Finding the strain along [100] under uniaxial stress that gives WMoO6 (P4/n) a target uniaxial stress

At which strain along [100] under uniaxial stress does the uniaxial stress of WMoO6 (P4/n) reach −1.5 GPa, within 0.3 GPa? This is answered here by calculations with PET-OMat-S in UPET. For reference, the available settings are -2, -1, +1 and +2 %, and no others.

Starting at −2 %, the calculation gives −2.9 GPa. The current value is too low. From physics, more stretching needs more tensile stress, so the search steps to −1 %. This gives −1.4 GPa. This falls within the tolerance, so the search is complete. An interpolation between the runs places an exact value of −1.5 GPa at roughly −1.07 %.